Which of 14 crystals that contain sulfur has a mean nearest-neighbour distance of 2.4252 Å, within 0.0090 Å? We answer this by calculating the mean nearest-neighbour distance of one candidate after another with PET-MAD-S 1.6+D3(BJ) in UPET.

The candidates and their known mean atomic mass are as follows.

```
candidate   structure  mean atomic mass (u)
WMoS4            Pmma                  68.0
Ga4TeSeS2        P3m1                  68.7
HfS2             R-3m                  80.9
KBiS2            R-3m                  78.0
Cd3HgSe2S2         Pm                  95.0
HfTiS4          P-3m1                  59.1
In4Se3S         P-6m2                  91.0
Sn3Se2S4         P3m1                  71.4
Mo2SeS3          C2/m                  61.2
ZrHf3Se7S          Cm                 101.0
Na3LiS4         P-3m1                  25.5
In2SeS             Cm                  85.2
W2Mo2Se7S        P3m1                  95.4
SiSnS4          P-4m2                  45.8
```

Earlier results for crystals that contain sulfur show that those with a higher mean atomic mass mostly have a larger mean nearest-neighbour distance. This guides the choice of candidates. The calculation begins with WMoS4 and yields 2.4032 Å. Being below the target, the result calls for a higher mean atomic mass. The next candidate, Sn3Se2S4 at 71.4 u, gives 2.6083 Å. The value is too high. We therefore turn to Ga4TeSeS2, whose mean atomic mass is lower at 68.7 u, and obtain 2.4306 Å. With a result matching 2.4252 Å, this crystal is the one sought, identified after three runs.